# Matching a target band gap within a set of crystals of space group R3c

The question here is which of 10 crystals of space group R3c has a band gap of 4.16 eV, within 0.06 eV, where the band gap is calculated with HSE06 in VASP one candidate at a time.

For each candidate, the formation energy is known from earlier work, and the table below summarises it.

\begin{tabular}{lr}
\hline
candidate & formation energy (eV/atom) \\
\hline
AlGaO3 & -2.573 \\
AlInO3 & -2.370 \\
InBiO3 & -1.384 \\
ScGaO3 & -2.830 \\
CdSnO3 & -1.467 \\
MgTiO3 & -3.122 \\
AlBiO3 & -2.134 \\
LiNbO3 & -2.720 \\
NaTaO3 & -2.764 \\
LiTaO3 & -2.833 \\
\hline
\end{tabular}

Among crystals of space group R3c, a higher formation energy has mostly gone together with a smaller band gap in earlier results. We use this to choose the next candidate.

The first candidate is AlGaO3, and its band gap comes out as 5.89 eV. That is too high, so a crystal with a higher formation energy is next: CdSnO3, whose formation energy is -1.467 eV/atom. It gives 2.51 eV. From a straight line through the previous two points, the target should correspond to a formation energy near -2.007 eV/atom. AlBiO3, with -2.134 eV/atom, is the closest candidate left and comes out at 4.22 eV. That matches the target of 4.16 eV closely enough, and this crystal is the one the search was after.